This search looks for the biaxial strain in the (0001) plane that brings the strain normal to the plane of GaMo2C (P6_3/mmc) to -2.6 %, to within 0.3 %, using r2SCAN in VASP 6.6.1. Runs are available at -2.4, -1.2, +1.2 and +2.4 % and at no other settings.

The search begins at -2.4 %, where the result is 2.8 %. It is known that a crystal that is stretched in a plane usually gets thinner across it. Since the value found so far is too high, the search shifts accordingly to +1.2 %, where the result is -1.3 %. A linear estimate from the last two runs points to roughly +2.3 %, so the next run uses the nearest available setting, +2.4 %, and yields -2.7 %. With that, the target of -2.6 % is met within the tolerance, and three runs turned out to be enough.